The minimum direct gap of Y3TaO7 (Cmcm) is to be brought to 5.40 eV, within 0.01 eV. The required pressure is found by runs with HSE06@PBE, done in GPAW 26.7.0. For the structures, an earlier relaxation with PBEsol was used. Only the settings 0, 4, 8 and 16 GPa are available for runs.

The starting point is 0 GPa. There, 5.47 eV is found.

Too high a value was returned by the first run. That run had been made at an extreme setting. For this reason the remaining candidates all lie on one side, and 4 GPa is taken next. The result is 5.44 eV.

A straight line through the last two results points to about 9.3 GPa. The closest available setting, 8 GPa, gives 5.41 eV.

The target of 5.40 eV is therefore reached within the tolerance. The search stops here.